**Screening films with (010) faces for a target density of states near the Fermi level**

The question is which of 13 films with (010) faces has a density of states near the Fermi level of 1.042 states/eV per atom, within 0.040 states/eV per atom. The density of states near the Fermi level is calculated one candidate at a time with PBEsol in Quantum ESPRESSO 7.5.

Earlier calculations give the mean nearest-neighbour distance for every candidate. The following table lists them.

| candidate | crystal structure | film | mean nearest-neighbour distance (Å) |
|---|---|---|---|
| Ag3O4(010) | P2_1/c | 13.8 Å | 2.02 |
| Ti2NiPtSi2(010) | P2_1/m | 3.7 Å | 2.39 |
| TiIrSi2(010) | P2_1/m | 6.0 Å | 2.41 |
| CoNi2RuSi4(010) | – | 12 Å, Ru at the surface | 2.26 |
| HfTiSi2(010) | Pmc2_1 | 10.2 Å | 2.49 |
| SrCaNi4As4(010) | C2/m | 4.1 Å | 2.39 |
| HfV3(010) | Cmmm | 9.2 Å | 2.55 |
| Mn2AsP(010) | Pmc2_1 | 11.8 Å | 2.27 |
| CoPt2Ir(010) | – | 8 Å, Co at the surface | 2.55 |
| Ti3CN2(010) | C2/c | 9.0 Å | 2.04 |
| GeSn2Pb3(010) | Imm2 | 7.0 Å | 2.85 |
| WMo2(010) | Fmmm | 6.7 Å | 2.66 |
| NiCu2Pt(010) | C2/m | 7.9 Å | 2.47 |

Among films with (010) faces, a larger mean nearest-neighbour distance mostly goes with a higher density of states near the Fermi level. The search uses this rule to choose the next candidate.

First, Mn2AsP(010) is calculated. The result is 0.598 states/eV per atom. This is too low. A crystal with a larger mean nearest-neighbour distance is next: HfV3(010), with 2.55 Å. It gives 1.505 states/eV per atom. The target is estimated at a mean nearest-neighbour distance of about 2.41 Å by a straight line through the last two points, and TiIrSi2(010), with 2.41 Å, is the closest remaining choice. It gives 0.699 states/eV per atom. From a linear estimate through the last two points, the target lies at a mean nearest-neighbour distance of about 2.47 Å. NiCu2Pt(010), at 2.47 Å, comes closest and returns 1.026 states/eV per atom. This crystal meets the requirement. The search ends after four runs.